**SiGe3 (P3m1): adjusting biaxial strain in the (0001) plane to reach a wanted mean nearest-neighbour distance**

At what biaxial strain in the (0001) plane does the mean nearest-neighbour distance of SiGe3 (P3m1) come to 2.4427 Å, within 0.0020 Å? Calculations with SevenNet-0 in SevenNet will settle this. We should keep in mind that runs can only be made at the following settings: -4.5, -3, -1.5 and 0 %.

At -4.5 %, the starting point, the result is 2.4099 Å. The value so far is too low. Since stretching a crystal usually moves its atoms apart, the next setting should lie on the side this indicates, and so we take -3 %, which gives 2.4196 Å. A linear estimate from the last two runs puts the target at roughly +0.6 %. The nearest setting is 0 %, which gives 2.4433 Å. This is within the tolerance, and the search is complete after three runs.

The following table gathers the runs from the preceding steps, kept in their original order.

```
strain (%)  mean nearest-neighbour distance (Å)
-4.5                                     2.4099
-3                                       2.4196
0                                        2.4433
```